### Tuning the mean nearest-neighbour distance of Sn2Te6C (C222) by pressure

The target is a mean nearest-neighbour distance of 2.4672 Å for Sn2Te6C (C222), within 0.0020 Å. We calculate with PBE in VASP to locate the pressure that gives it. Runs are available at 0, 1, 2 and 3 GPa and at no other setting.

The first run, at 0 GPa, gives 2.4959 Å. With the value too high, the study turns to the side that the physics favours, because pressure usually brings the atoms closer together. It runs 2 GPa and obtains 2.4681 Å. The result lies within the tolerance, which ends the search after two runs.